### Band gap of BaHf2PbO6 (P4/mmm) as a function of shear strain between [110] and [001]

The question is this. At what shear strain between [110] and [001] does the band gap of BaHf2PbO6 (P4/mmm) reach 3.26 eV, within 0.01 eV? We answer it with LDA calculations in SIESTA 5.4.2. The structures were relaxed beforehand with PBEsol. Calculations can be run at 0, +2.25, +4.5 and +6.75 %, and at no other setting.

A first calculation at +6.75 % gives 3.17 eV.

Starting at an extreme setting gave a value that was too low. Only one direction is now open. The next run uses +2.25 % and returns 3.33 eV.

A linear estimate from the last two points puts the target near +4.2 %. We run at +4.5 %, the closest setting on offer, and get 3.26 eV.

The result falls within the tolerance. No further runs are needed.